It is to be determined at which biaxial strain in the (0001) plane the density of WSe2 (P6_3/mmc) is 9.7 g/cm³, with a tolerance of 0.1 g/cm³. GFN1-xTB calculations in tblite 0.8.0 are used for this. Runs are possible at -2, -1, 0, +1 and +2 % and at no other settings.

A first run was made at +1 %, giving 9.9 g/cm³.

It is known that stretching a crystal usually lowers its density. As the current value is too high, +2 % is chosen for the next run, and a value of 9.7 g/cm³ is obtained. The tolerance is met, so the search is ended here.